Calculations with PBEsol in Quantum ESPRESSO are used to find the share of Re replaced by Os at which the density of Re (hcp) comes to 22.000 g/cm³, within 0.080 g/cm³. Runs are possible at 0, 12.5, 50, 87.5 and 100 % and at no other settings.

A first run was made at 0 %, giving 21.244 g/cm³. Since the first run, at an extreme setting, gave a value that was too low, the settings on one side only are left. The next run is made with 50 %, giving 22.041 g/cm³. As the target is reached within the tolerance, the search is stopped. Two runs were made in all. From interpolation between the runs, exactly 22.000 g/cm³ is estimated to occur at about 47.4 %.